Among 14 crystals that contain zinc, a crystal with a band gap of 3.01 eV within 0.10 eV is sought. The band gap is calculated for one candidate at a time, with vdW-DF-cx in Quantum ESPRESSO. Structural relaxation had been carried out separately, with PBEsol, prior to these calculations. Known values of mean atomic mass for all candidates are given in the following table.

| candidate | mean atomic mass (u) |
|---|---|
| Mg2ZnO3 (I4/mmm) | 27.0 |
| Mg3Zn3W2N8 (Pm) | 46.8 |
| MgZnO2 (R-3m) | 30.4 |
| Zn3CdTe4 (P-43m) | 102.4 |
| Zn2HgSe3 (Immm) | 94.7 |
| Zn2TeSe (Pmn2_1) | 84.3 |
| ZnTe (zinc blende) | 96.5 |
| ZnCd2S3 (P3m1) | 64.4 |
| Zn2CdSe2S (P3m1) | 72.2 |
| ZnCd3Te4 (P-43m) | 114.1 |
| ZnCdTe2 (P-4m2) | 108.2 |
| ZnPbS2 (Pmmn) | 84.2 |
| ZnCd3Te2SeS (Pm) | 96.1 |
| ZnCd3Se3S (Amm2) | 83.9 |

Among crystals that contain zinc, a higher mean atomic mass has mostly gone with a smaller band gap in earlier results. The choice of candidate is guided by this.

The first candidate is ZnTe, with a calculated band gap of 1.27 eV. With the result too low, Mg3Zn3W2N8 is calculated next, as its mean atomic mass of 46.8 u is lower. The value obtained is 2.99 eV. This is the crystal that was looked for. The search is concluded after two runs.